Among 10 films that contain tantalum, one with a density of states near the Fermi level of 1.422 states/eV per atom is sought, within 0.030 states/eV per atom. The density of states near the Fermi level comes from PBE runs in Quantum ESPRESSO 7.5, one candidate after the other.

Earlier calculations give the mean nearest-neighbour distance of each candidate:

| candidate | crystal structure | film | mean nearest-neighbour distance (Å) |
|---|---|---|---|
| TaNb3C2(10-10) | – | 11 Å, Ta at the surface | 2.1594 |
| TaIrSi2(100) | Pmn2_1 | 8.3 Å | 2.4603 |
| Ta2NbGe6(001) | C222 | 6.8 Å | 2.6582 |
| TaNb(010) | Cmme | 4.7 Å | 2.7080 |
| TaWMo(010) | – | 14 Å, Mo at the surface | 2.7213 |
| TaMo(100) | – | 10 Å, Ta at the surface | 2.6963 |
| TaAlRu2(110) | P4/mmm | 4.4 Å | 2.5759 |
| TiTaSiGe(010) | Cm | 7.1 Å | 2.5166 |
| TaNbC2(11-20) | R-3m | 4.7 Å | 2.1770 |
| TaNbV3(110) | – | 8 Å, Nb at the surface | 2.5265 |

The choice is guided by earlier results for films that contain tantalum: where the mean nearest-neighbour distance is larger, the density of states near the Fermi level is mostly higher as well. Starting with TaNbC2(11-20) gives 0.596 states/eV per atom. Below the target. TaNb(010) has a larger mean nearest-neighbour distance, 2.7080 Å, and gives 1.424 states/eV per atom. That matches 1.422 states/eV per atom within the tolerance. The search stops after two runs.